**Finding the share of Al replaced by Ga that gives Sc2Al2InN5 (R-3m) a target lattice parameter b**

The task is to find the share of Al replaced by Ga at which Sc2Al2InN5 (R-3m) has a lattice parameter b of 3.1321 Å, to within 0.0030 Å. The calculations use PBEsol in VASP. The available settings are 0, 25, 50, 75 and 100 %, and no others can be used for a run.

The starting run at 50 % comes out at 3.1053 Å. We are below the target and need a second point to find the direction. At 100 % the result is 3.1323 Å. With this, we are within the tolerance of the target, and no further runs are needed.